Which of 12 crystals that contain copper has a product of resistivity and mean free path of 12.685 ×10⁻¹⁶ Ω m², within 0.200 ×10⁻¹⁶ Ω m²? To find out, we run PBEsol calculations in the unnamed plane-wave code, one candidate per run.

Earlier calculations have the volume per atom for all the candidates, listed below.

```
candidate           volume per atom (Å³)
TiAl2Cu (P-6m2)                     14.7
AlCuWMo (F-43m)                     14.4
NiCu (P4/mmm)                       10.8
CuPt (P4/mmm)                       13.3
SrCu2Ge2 (I4/mmm)                   18.0
Cu3Pt (Cu3Au type)                  12.3
Cu2PtRh (P4mm)                      12.9
Cu2Pt (CdI2 type)                   12.8
Ta2CuIr (I4/mmm)                    15.1
Cu2PdSn (P-6m2)                     16.4
CuRh (P-3m1)                        12.7
CuS (NiAs type)                     14.2
```

Here is what guides the choice: among crystals that contain copper, a larger volume per atom mostly goes with a larger product of resistivity and mean free path, going by earlier results. The search opens with CuS, with a product of resistivity and mean free path of 7.755 ×10⁻¹⁶ Ω m². This undershoots. The search turns to SrCu2Ge2, whose volume per atom is larger at 18.0 Å³. The result is 12.597 ×10⁻¹⁶ Ω m². That matches 12.685 ×10⁻¹⁶ Ω m², so the search ends here after two runs.